# Locating a required work function among films with (010) faces

Exercise: which of 11 films with (010) faces has a work function of 4.29 eV, within 0.04 eV? The work function is calculated with PBE in GPAW, one candidate at a time.

From earlier calculations, the candidates have the following values of mean nearest-neighbour distance.

```
candidate        crystal structure                     film  mean nearest-neighbour distance (Å)
SiGe2C3(010)                    Cm                    8.0 Å                                1.731
Al3Ag(010)                    C2/m                    7.4 Å                                2.766
CrFeTe2(010)                  Imm2                   11.4 Å                                2.612
TiVCo2Si2(010)              P2_1/m                    7.3 Å                                2.329
TiGa6W(010)                   C2/m                    9.5 Å                                2.661
Ti2TaSi3(010)                    –  13 Å, Ta at the surface                                2.634
TaIrSi(010)                   Pnma                    5.7 Å                                2.453
NbVP2(010)                    Imm2                    8.2 Å                                2.416
TaNbP2(010)                   Imm2                    6.7 Å                                2.460
ZrHfNiP(010)                P2_1/m                    5.4 Å                                2.458
Lu2Al2InAs(010)               Amm2                    4.2 Å                                2.824
```

Earlier results for films with (010) faces show mean nearest-neighbour distance and work function mostly moving in opposite directions: a larger mean nearest-neighbour distance, a smaller work function. The next candidate is chosen accordingly.

Calculating CrFeTe2(010) first yields a work function of 4.53 eV.

This is too high, so a crystal with a larger mean nearest-neighbour distance comes next: Al3Ag(010), with a mean nearest-neighbour distance of 2.766 Å. It gives 4.06 eV.

The last two results, on a straight line, meet the target at a mean nearest-neighbour distance of about 2.691 Å. Nearest among those left: TiGa6W(010), 2.661 Å, giving 4.37 eV.

The results so far and the rule guiding the search place the mean nearest-neighbour distance of the wanted crystal between 2.661 Å and 2.766 Å. No untried candidate lies in this range, so the search ends without a match. The closest result was that of TiGa6W(010), at 4.37 eV.